### Matching a target lattice parameter a within crystals with the fluorite structure

Question: which of 9 crystals with the fluorite structure reaches a lattice parameter a of 5.5709 Å, within 0.0300 Å? I compute candidates one by one using PBEsol in VASP. Known values of the mean atomic mass for the candidates:

```
candidate  mean atomic mass (u)
ZnGa2                      68.3
TbH2                       53.6
CoGe2                      68.1
CuIr2                     149.3
NiCu2                      61.9
CoAg2                      91.6
CaF2                       26.0
RhO2                       45.0
BaF2                       58.4
```

I rely on a trend from earlier results for crystals with the fluorite structure: those whose mean atomic mass is higher mostly have a lattice parameter a that is larger.

1. The first candidate is NiCu2, and its lattice parameter a comes out as 5.3934 Å.
2. Too low. I pick ZnGa2, with a higher mean atomic mass of 68.3 u, and get 5.9775 Å.
3. Above the target, so the next candidate should have a lower mean atomic mass. CoGe2, at 68.1 u, gives 5.5880 Å.

The result is close enough to 5.5709 Å. I take this crystal as the answer.